At what share of Cd replaced by Ca does the density of CdO (rock salt) reach 8.22 g/cm³, within 0.20 g/cm³? Calculations with PET-OMAD-S in UPET answer this. We may pick from 0, 25, 50, 75 and 100 %. No other setting can be run.

At 75 %, the first run gives 4.61 g/cm³. Below target. To learn which way to move, a second run is made at 50 %. It gives 5.80 g/cm³. Still short of the target. Going further, to 25 %, gives 7.00 g/cm³. That step went the right way, but not far enough. So 0 %, further on, comes next. It gives 8.23 g/cm³. It meets the tolerance. In total the search took four runs. Interpolating between the runs, the value would be exactly 8.22 g/cm³ near 0.2 %.

For reference, every run is listed below in sequence.

\begin{tabular}{lr}
\hline
share replaced (\%) & density (g/cm³) \\
\hline
75 & 4.61 \\
50 & 5.80 \\
25 & 7.00 \\
0 & 8.23 \\
\hline
\end{tabular}